Dependence of the mean nearest-neighbour distance of TiVCo2Si2 (Pmn2_1) on biaxial strain in the (001) plane

Calculations with UPET at the PET-MAD-S 1.6 level are used to find the biaxial strain in the (001) plane at which TiVCo2Si2 (Pmn2_1) has a mean nearest-neighbour distance of 2.333 Å ± 0.001 Å. No runs are provided outside the set -1.5, -0.75, 0, +0.75 and +1.5 %.

The first run, at 0 %, gives 2.340 Å.

Value so far: too high. Physically, stretching a crystal usually moves its atoms apart. The search therefore moves to −0.75 %, with the result 2.333 Å.

This is within the tolerance, and the search ends.